Which of these 9 crystals that contain gallium has a minimum direct gap of 2.349 eV, give or take 0.100 eV? We go through them one by one, computing the minimum direct gap with r2SCAN in GPAW 26.7.0.

From earlier calculations we already know the formation energy of each candidate, which is listed here:

| candidate | formation energy (eV/atom) |
|---|---|
| Ga4InP5 (I-4) | −0.4760 |
| GaAlN2 (Pmn2_1) | −1.1076 |
| Al2Ga3Sb5 (Imm2) | −0.2580 |
| Ga3SbAs2 (I-4m2) | −0.3516 |
| YGaP2 (P3m1) | −0.7443 |
| CsGaS2 (C2/c) | −1.2703 |
| AlGaIn4Sb6 (Pm) | −0.2450 |
| GaCuS2 (R3m) | −0.5503 |
| GaAlN2 (P-4m2) | −1.0959 |

Earlier results for crystals that contain gallium show that a higher formation energy mostly goes with a smaller minimum direct gap, and we use that to pick the next candidate.

First up is GaCuS2, which gives 0.629 eV.

Since that is too low, GaAlN2 (P-4m2), with a lower formation energy of −1.0959 eV/atom, is next. Result: 3.352 eV.

The result is too high, so a crystal with a higher formation energy comes next: YGaP2, with a formation energy of −0.7443 eV/atom. It gives 1.377 eV.

Let me sum up where we are. The rule behind the search, together with the results in hand, narrows the formation energy of the crystal we need to the range from −1.0959 eV/atom to −0.7443 eV/atom. None of the remaining untried candidates sits inside it, so the search stops here. The closest value we saw was 1.377 eV, and it belongs to YGaP2.